**Searching crystals that contain tellurium for a target minimum direct gap**

Which of 14 crystals that contain tellurium has a minimum direct gap of 0.988 eV, within 0.080 eV? The minimum direct gap is calculated with LDA in FLEUR, one candidate at a time. Before these calculations, all structures had been relaxed with PBEsol. Known for all candidates is the mean atomic mass, listed here:

```
candidate      structure  mean atomic mass (u)
CdTe2               Pa-3                 122.5
MgZnTeSe             R3m                  74.1
MgCd2Te2S          I-4m2                  89.4
BeCd2Te2S          I-4m2                  86.8
MgZnCd2Te4          P3m1                 103.1
BaTe3            P-42_1m                 130.0
MgTe3            P-42_1m                 101.8
MgTe            wurtzite                  76.0
Pb4Te2SeS             Cm                 149.4
Li2Te       antifluorite                  47.2
MgZnTe2              R3m                  86.2
Ba3Te2Se           P-6m2                 124.4
K2TeCl6            Fm-3m                  46.5
Ge2Pb3Te5           R-3m                 140.5
```

For crystals that contain tellurium, earlier results show that the minimum direct gap is mostly smaller when the mean atomic mass is higher, so the next candidate is chosen with that in mind.

Calculated first, MgTe3 gives a minimum direct gap of 0.544 eV. The value falls short, so the next candidate has a lower mean atomic mass: MgZnTe2 (86.2 u), giving 1.183 eV. By a straight line through the last two results, the target lies at a mean atomic mass of roughly 91.0 u. Next is MgCd2Te2S (89.4 u), with a result of 0.952 eV. Its result matches the target of 0.988 eV within the tolerance, and the search stops after three runs.